### Setting the mean nearest-neighbour distance of WMoS4 (single layer) by varying the share of S replaced by Te

The mean nearest-neighbour distance of WMoS4 (single layer) depends on the share of S replaced by Te. Runs with CHGNet 0.3.0 in the chgnet package are used to find where it comes to 2.60 Å, within 0.02 Å. Runs can only be done at 0, 25, 50, 75 and 100 %. Nothing in between is available.

The first run, at 0 %, gives 2.42 Å. Run 1 was at an end of the available range. The value was too low. The search continues on the one remaining side. Setting 25 % gives 2.46 Å. The last step went the right way but not far enough, so the next run is at 50 %. It gives 2.52 Å. From a linear estimate through the last two points, the target lies near 83 %. The closest available setting, 75 %, yields 2.59 Å. The target of 2.60 Å is met within the tolerance, and the search finishes after four runs.